The question was at which biaxial strain in the (100) plane the volume per atom of TiVSi4 (F222) reached 13.54 Å³, within 0.04 Å³. We answered it with PET-OMAD-S calculations in UPET 0.3.1. The available settings were -2, -1, 0, +1 and +2 %. No others could be used.

First we tried 0 %. That gave 13.13 Å³.

Stretching a crystal usually gives it more volume. The value so far was too low, so this fixed the side to search. We ran +2 % and obtained 13.55 Å³. The target was 13.54 Å³, and this result fell within the tolerance. The search ended.